**Finding the biaxial strain in the (0001) plane that gives AlInAs2 (R3m) the wanted mean nearest-neighbour distance**

For AlInAs2 (R3m), I'm looking for the biaxial strain in the (0001) plane that gives a mean nearest-neighbour distance of 2.509 Å ± 0.001 Å, using PBEsol in VASP. For this check, the available settings are -1, 0, +1 and +2 %, so the answer has to come from one of those.

First run at -1 %: 2.492 Å. Stretching a crystal usually moves its atoms apart. Given that the value is too low, +1 % is the sensible next setting, and it gives 2.509 Å. This one is inside the tolerance, and the search ends with two runs.